Which of 12 crystals that contain germanium has an effective hole mass of 1.86 mₑ, to within 0.10 mₑ? Candidates are calculated one after another with mBJ in VASP 6.6.1. The calculations start from structures that had already been relaxed at the PBE level. Earlier calculations provide the minimum direct gap for every candidate, as given in the following table.

| candidate | minimum direct gap (eV) |
|---|---|
| Hf5GeN8 (I-4) | 3.0 |
| Li2AlGaGe2 (R3m) | 0.5 |
| SiGeSn2O8 (Cmm2) | 2.9 |
| GeTe (R3m) | 0.8 |
| Si2Ge (C2/c) | 1.2 |
| ZrTiGe2O6 (Amm2) | 2.9 |
| Zn2SiGeN4 (Pc) | 3.5 |
| Si4GeSnO12 (C2) | 5.8 |
| Si2GeSnO8 (Pmmm) | 3.4 |
| Si3GeO8 (C2) | 7.2 |
| Zr2SiGeO8 (Cmm2) | 4.0 |
| Mg2WGeO6 (R3) | 2.2 |

Previous results for crystals that contain germanium suggest that the effective hole mass is mostly larger when the minimum direct gap is larger, and the candidates are chosen accordingly.

1. Hf5GeN8 is taken as the starting candidate, and its effective hole mass is found to be 1.72 mₑ.
2. This lies below the target. With its larger minimum direct gap of 3.4 eV, Si2GeSnO8 is calculated next and gives 1.93 mₑ.

With this result inside the tolerance, the crystal sought has been found after two runs.